We want to know at which strain along [110] under uniaxial stress the effective hole mass of BaO2 (I4/mmm) comes to 2.880 mₑ, allowing 0.004 mₑ either way. r2SCAN calculations in the unnamed plane-wave code will tell us. In this exercise, calculations are limited to -1.5, 0, +1.5 and +3 %.

Our first run is at 0 %. The result is 2.872 mₑ.

We are below the target. To find out which direction helps, we run at −1.5 % as well, which gives 2.882 mₑ.

We are within the tolerance now, so the search stops here after two runs.

By interpolation, the setting for exactly 2.880 mₑ is about −1.20 %.